Calculations with PET-OMat-S in UPET 0.3.1 are used to locate the biaxial strain in the (10-10) plane at which the volume per atom of W2C (P-31m) reaches 12.893 Å³ to within 0.030 Å³. Runs are limited to -1.2, 0, +1.2 and +2.4 %, and no intermediate settings are available.

At 0 %, the starting point, the result is 12.673 Å³. Physically, stretching a crystal usually gives it more volume. As the value so far is too low, the next run was made with +1.2 %, which yields 12.838 Å³. Since the last step moved toward the target but fell short, the next setting is +2.4 %, further along. The result is 12.994 Å³. None of the available settings gives a result within the tolerance of the target value. The target, 12.893 Å³, lies between the results for +1.2 % and +2.4 %, which are adjacent settings. The closest result is 12.838 Å³, for +1.2 %, and a straight line between the two results meets the target at about +1.6 %.